Which of the 12 crystals with the spinel structure that contain oxygen reaches a density of 4.95 g/cm³, within 0.10 g/cm³? To answer this, PBEsol calculations in Quantum ESPRESSO 7.5 are run for one candidate at a time. Each candidate's mean atomic mass, known beforehand, appears in the table below.

| candidate | mean atomic mass (u) |
|---|---|
| MnIn2O4 | 49.8 |
| AlRu2O4 | 41.9 |
| MnGa2O4 | 36.9 |
| ZnRh2O4 | 47.9 |
| GeNi2O4 | 36.3 |
| CaCo2O4 | 31.7 |
| MgAl2O4 | 20.3 |
| Mg2GeO4 | 26.5 |
| MgSc2O4 | 25.5 |
| AlFe2O4 | 29.0 |
| MnAl2O4 | 24.7 |
| MgIn2O4 | 45.4 |

In earlier results for crystals with the spinel structure that contain oxygen, the density is mostly higher where the mean atomic mass is higher. This is used to choose the next candidate. A first calculation, for MnGa2O4, yields a density of 5.73 g/cm³. This is too high, so a crystal with a lower mean atomic mass is next: CaCo2O4, with 31.7 u. It gives 5.00 g/cm³. Thus the crystal being looked for is found after two runs.